This search determines the strain along [11-20] under uniaxial stress that gives MgZnO2 (R-3m) a density of 5.250 g/cm³ within 0.006 g/cm³. Each run is a PBEsol calculation in VASP. The available settings are limited to -1.5, 0, +1.5 and +3 %.

A first run at +3 % yields 5.214 g/cm³. So far the result is too low. It is known that stretching a crystal usually lowers its density. This points to 0 % as the next setting, and it gives 5.292 g/cm³. Fitting a straight line to the last two results puts the target near +1.6 %. The run is made at +1.5 %, the nearest available setting, giving 5.253 g/cm³. The value falls inside the tolerance, which ends the search.